Among 10 crystals of space group P4/mmm, I searched for the one whose transverse speed of sound is 2.459 km/s, with a tolerance of 0.100 km/s. I calculated the transverse speed of sound for each candidate in turn using PBEsol in SIESTA 5.4.2. Since the mean atomic mass was already available for all candidates, I collected it in this table.

| candidate | mean atomic mass (u) |
|---|---|
| Al3Cu | 36 |
| MgCdO2 | 42 |
| BaSrPCl | 73 |
| LiAgO | 44 |
| BaSrBiCl | 117 |
| BaSrSbCl | 96 |
| BaSrAsCl | 84 |
| Sc3InN4 | 38 |
| YScN2 | 40 |
| MgSnTe2 | 100 |

Earlier results for crystals of space group P4/mmm show that those with a higher mean atomic mass mostly have a lower transverse speed of sound. I used this to guide my choice. My first calculation was for MgSnTe2, with a result of 2.280 km/s. The value was too low. I therefore picked BaSrSbCl, with a lower mean atomic mass of 96 u, and got 2.009 km/s. With BaSrSbCl, the search moved away from the target instead of closer, so the mean atomic mass is not all that counts. I still went on with the search. To bring the result up, I went to BaSrAsCl, which has a lower mean atomic mass (84 u). Its result was 2.211 km/s. From a linear estimate based on the last two results, the target should lie near a mean atomic mass of 69 u. The closest remaining candidate was BaSrPCl, at 73 u, which gave 2.397 km/s. This crystal is the one I was looking for, so the search ended there.